Which of 10 crystals of two elements has a refractive index of 2.85, within 0.05? We calculate the refractive index for one candidate at a time, with LDA in Quantum ESPRESSO. The crystal structures come from an earlier relaxation with PBE. The table below shows the band gap for each candidate, taken from earlier calculations.

| candidate | structure | band gap (eV) |
|---|---|---|
| BN | zinc blende | 4.41 |
| La2O3 | P-3m1 | 3.75 |
| AlP | zinc blende | 1.50 |
| LiBr | wurtzite | 4.54 |
| AgCl | rock salt | 0.61 |
| BP | zinc blende | 1.20 |
| Li2O | antifluorite | 4.81 |
| SiO2 | rutile | 5.05 |
| HfO2 | P4_2/mnm | 3.80 |
| TiO2 | P4_2/mnm | 1.77 |

Earlier data on crystals of two elements show a trend. Those with a larger band gap mostly have a lower refractive index. We let this trend guide the search.

First we calculate SiO2. We get 1.86. Too low. TiO2 has a smaller band gap, 1.77 eV. Its result is 2.84. So this crystal is the one we want. The search ends.